Goal: find among 13 crystals of space group C2 one with a formation energy of -0.5797 eV/atom within 0.1000 eV/atom. Candidates are calculated one after another using PBE in CP2K 2026.2. The following table gives the volume per atom of each candidate. All values come from earlier calculations.

```
candidate     volume per atom (Å³)
Al3In4As7                    26.92
LaYNb2O8                     13.51
LuYSi2O7                     13.06
Al2Ag2TeSe3                  26.88
AlInCu2W4O16                 11.45
Sn2CO6                       13.47
Zn2Ge2As3P                   22.98
Ge2Se3S                      28.45
Sn2TeS3                      33.81
Ge2CO6                       11.57
Si2CO6                       10.60
YScN2                        13.23
Na2TaNbO6                    13.88
```

Among crystals of space group C2, a larger volume per atom mostly goes with a higher formation energy. This is known from earlier results. The search uses it to pick candidates.

Ge2Se3S is calculated first. It gives -0.2616 eV/atom. Too high. So the next pick has a smaller volume per atom. Al2Ag2TeSe3, with 26.88 Å³, gives -0.5476 eV/atom. The target was -0.5797 eV/atom. This crystal meets it. No further candidates are needed.